**Screening of cadmium vacancies in crystals that contain sulfur by defect formation energy**

Search over 12 cadmium vacancies in crystals that contain sulfur. Target defect formation energy: 3.62 eV within 0.07 eV. Each candidate is a separate PET-OMat-S calculation in UPET 0.3.1. Earlier calculations give the maximum shift of a host atom for every candidate. These values are listed here.

| candidate | crystal structure | defect | max. shift of a host atom (Å) |
|---|---|---|---|
| Cd3Se2S | P3m1 | Cd vacancy (site 3 of 6), cell of 35 atoms | 0.125 |
| MgZn2CdS4 | Amm2 | Cd vacancy, cell of 31 atoms | 0.116 |
| Ga2CdS4 | I-4 | Cd vacancy, cell of 34 atoms | 0.193 |
| In2CdS4 | spinel | Cd vacancy, cell of 27 atoms | 0.041 |
| CdHgSeS | P3m1 | Cd vacancy, cell of 35 atoms | 0.248 |
| Cd3TeSeS | Imm2 | Cd vacancy (next to 2 S and 2 Se), cell of 29 atoms | 0.225 |
| Zn2Cd2SeS3 | P3m1 | Cd vacancy (site 1 of 2), cell of 31 atoms | 0.094 |
| ZnCd3Te2S2 | Cmm2 | Cd vacancy (site 1 of 2), cell of 31 atoms | 0.533 |
| ZnCd3Se2S2 | Cm | Cd vacancy (next to 2 S and 2 Se), cell of 31 atoms | 0.289 |
| Cd4SeS3 | Pmm2 | Cd vacancy (next to 4 S), cell of 31 atoms | 0.103 |
| ZnCd2S3 | Cmc2_1 | Cd vacancy (site 2 of 2), cell of 23 atoms | 0.163 |
| Cd4Te2SeS | P3m1 | Cd vacancy (next to 4 Te), cell of 31 atoms | 0.259 |

Earlier results for cadmium vacancies in crystals that contain sulfur show a trend. Those with a larger maximum shift of a host atom mostly have a lower defect formation energy. This guides the choice of the next candidate. Starting candidate: the Cd vacancy in ZnCd3Te2S2, with 2.17 eV. Too low. So the next pick has a smaller maximum shift of a host atom. The Cd vacancy in Cd3TeSeS, with 0.225 Å, gives 3.02 eV. The result is below the target. The Cd vacancy in Cd4SeS3 has a smaller maximum shift of a host atom (0.103 Å) and is tried next. It gives 3.89 eV. A straight line through the last two results puts the target at a maximum shift of a host atom of about 0.141 Å. The Cd vacancy in Cd3Se2S comes nearest among those left, at 0.125 Å. It gives 3.54 eV. That is too low. Next comes a crystal with a smaller maximum shift of a host atom: the Cd vacancy in MgZn2CdS4, at 0.116 Å. It gives 3.77 eV. Search ended without a match. From the results so far and the search rule, the wanted crystal should have a maximum shift of a host atom between 0.116 Å and 0.125 Å. No untried candidate has a maximum shift of a host atom in that range. Closest result: the Cd vacancy in Cd3Se2S, at 3.54 eV.